A survey of crystals that contain tantalum for a chosen transverse speed of sound

The task is to find, among 10 crystals that contain tantalum, a crystal with a transverse speed of sound of 2.188 km/s, give or take 0.080 km/s. Calculations with PET-MAD-S 1.6, carried out in UPET, are made for one candidate after another. Each candidate's mean nearest-neighbour distance is available from earlier calculations, and the table that follows sets these values side by side.

```
candidate          mean nearest-neighbour distance (Å)
TaNbPd2 (Pccm)                                  2.6983
ZrTa4W3C8 (R3m)                                 2.2054
Ta3W4 (R3)                                      2.7490
TaVSi2 (R-3m)                                   2.4679
TaNb2W (Heusler)                                2.8333
Ta2Br (C2/m)                                    2.6922
K2TaBiO6 (P4/mmm)                               2.1818
Ta4NbP5 (P-6m2)                                 2.5301
TaNb (P4/mmm)                                   2.8686
Ta2WCN2 (P3m1)                                  2.1970
```

In earlier results for crystals that contain tantalum, a larger mean nearest-neighbour distance has mostly been accompanied by a lower transverse speed of sound. We use this trend to decide which of the candidates to examine. The search begins with TaVSi2, which yields 3.036 km/s. That result is too high, so a crystal with a larger mean nearest-neighbour distance comes next: TaNbPd2, whose mean nearest-neighbour distance is 2.6983 Å. It gives 1.937 km/s. Drawing a straight line through the two latest results, we expect the target near a mean nearest-neighbour distance of 2.6457 Å. The closest remaining candidate is Ta2Br (2.6922 Å), which yields 2.176 km/s. Because this result meets the target of 2.188 km/s within the tolerance, this crystal is the one the search was after.